The task is to find, among 13 crystals that contain nitrogen, one with a density of 8.878 g/cm³, within 0.300 g/cm³. Candidates are calculated one after another with PBE in VASP.

Each candidate is listed with its mean atomic mass, which is known beforehand.

| candidate | mean atomic mass (u) |
|---|---|
| HfTaNbN3 (I4mm) | 82.39 |
| Zr3Hf2NbC3N3 (P31m) | 66.80 |
| AlGaSbN (Pmc2_1) | 58.12 |
| TiNbVN3 (C2/m) | 38.96 |
| AlB2N3 (Imm2) | 15.10 |
| GaInSbN (Pmm2) | 80.08 |
| SiGe5N8 (R-3m) | 35.95 |
| Mg2Co2N (P4/mmm) | 36.10 |
| Nb3AlN4 (Pm-3m) | 45.22 |
| ZrHf2C2N (I4mm) | 81.04 |
| AlGa2BN4 (Cm) | 29.16 |
| Zr3HfN4 (P-3m1) | 63.52 |
| Sc5GaN6 (P2/m) | 31.55 |

Among crystals that contain nitrogen, a higher mean atomic mass has mostly gone with a higher density in earlier results. This guides which candidate to try next.

We start with SiGe5N8, which gives 6.011 g/cm³. This is too low, so we move to a crystal with a higher mean atomic mass: AlGaSbN, with 58.12 u. It gives 5.145 g/cm³. With AlGaSbN, the result moved the wrong way. The rule of thumb is only a rough guide, and the mean atomic mass is not all that matters. We carry on. Because the last result is too low, the next choice is HfTaNbN3, a crystal with a higher mean atomic mass (82.39 u). It gives 12.272 g/cm³. A linear estimate from the last two results places the target near a mean atomic mass of 70.83 u. The nearest remaining candidate is Zr3Hf2NbC3N3 (66.80 u), which yields 9.110 g/cm³. That is within the tolerance, so the search ends with this crystal.